The question is at which strain along [010] under uniaxial stress the density of ZnBi2O6 (Pmn2_1) reaches 7.52 g/cm³, within 0.01 g/cm³. I answer it with MACE-MPA-0 calculations in MACE. The set of settings I can compute is fixed to -2.4, -1.2, 0 and +1.2 %, and no other setting can be checked.

The first run, at 0 %, gives 7.57 g/cm³. So far the value is too high. It is known that stretching a crystal usually lowers its density. I therefore choose +1.2 % as the next setting and obtain 7.52 g/cm³. The target of 7.52 g/cm³ is reached at +1.2 %, with 7.52 g/cm³. This concludes the search after two runs.